Which of 12 sheets that contain selenium has an electron affinity of 5.329 eV, within 0.060 eV? We calculated the electron affinity with LDA in CP2K 2026.2, one candidate at a time.

For each candidate, the band gap is already available from earlier calculations and is given in the table below.

```
candidate                       form  band gap (eV)
Bi2Sb2Se5S              single layer            0.6
InSe         turned 180°, Se over In            1.0
Al3Se2S                 single layer            2.0
GeAsSe                  single layer            2.0
SnSe2                       2 layers            0.6
BiAs3Te4Se2             single layer            0.7
Bi2Se3                      3 layers            0.3
GeSn3Se8                    2 layers            0.3
Sc2TeSeS                single layer            0.9
BiSb3Te4Se2             single layer            0.7
Bi2Se2S                     3 layers            0.3
Bi2Te2Se                    3 layers            0.4
```

The choice of candidates was guided by earlier results for sheets that contain selenium, in which a larger band gap mostly goes with a smaller electron affinity. For GeAsSe, the first candidate, the calculation yields 3.671 eV. The value lies below the target. The next candidate, Bi2Se3, has a smaller band gap of 0.3 eV and gives 5.291 eV. This agrees with the target of 5.329 eV within the tolerance, so this crystal is the one sought, identified after two runs.